**Selection from single layers by ionisation energy**

One candidate at a time, the ionisation energy of 10 single layers is calculated with r2SCAN+D4 in VASP until one comes to 6.8 eV, within 0.2 eV. The table lists the band gap of every candidate, taken from earlier calculations.

```json
[
  {"candidate": "CdCl2", "band gap (eV)": 4.674},
  {"candidate": "Cs2O", "band gap (eV)": 0.914},
  {"candidate": "SiS2", "band gap (eV)": 1.789},
  {"candidate": "Sb2TeSe2", "band gap (eV)": 1.033},
  {"candidate": "Bi2Te3", "band gap (eV)": 1.292},
  {"candidate": "AlSe", "band gap (eV)": 1.941},
  {"candidate": "InS", "band gap (eV)": 2.300},
  {"candidate": "InTe", "band gap (eV)": 1.940},
  {"candidate": "GaP", "band gap (eV)": 1.982},
  {"candidate": "Rb2O", "band gap (eV)": 0.474}
]
```

In earlier results for single layers, the ionisation energy is mostly higher when the band gap is larger. This is used to choose the next candidate.

Starting with InTe gives an ionisation energy of 5.7 eV.

To bring the value up, InS is taken next, with a larger band gap of 2.300 eV. It gives 6.6 eV.

The target value 6.8 eV is met by this crystal, and the search stops.